### Volume per atom of LiGa2Pd (Heusler) as a function of pressure

Which pressure brings the volume per atom of LiGa2Pd (Heusler) to 14.0 Å³? We accept results within 0.1 Å³. Each run is done with UPET 0.3.1 at the PET-OMat-S level. Runs can be done at 0, 5, 10 and 15 GPa and nowhere else. Any answer has to come from one of these settings.

We start at 0 GPa. The result is 14.7 Å³. So far the result is too high. From physics, pressure lowers the volume per atom. The next setting is chosen on the side this points to. 10 GPa gives 13.4 Å³. A straight line through the last two points hits the target near 5.4 GPa. Running at 5 GPa, the closest setting, gives 14.0 Å³. That is close enough to 14.0 Å³. We stop after three runs.